For TiBr2 (single layer), we look for the strain along a shortest lattice vector under uniaxial stress at which the band gap comes to 0.292 eV within 0.008 eV. All runs use PBEsol and are done in VASP. Runs can be done at -1.2, 0, +1.2 and +2.4 %, but not at any setting in between or beyond.

Our starting point is +2.4 %, which gives 0.181 eV. The value from the first run, taken at one end of the settings, is too low. Settings on one side are all that is left to try. Next comes 0 %, giving 0.288 eV. That is close enough to the target of 0.292 eV, so the search ends after two runs.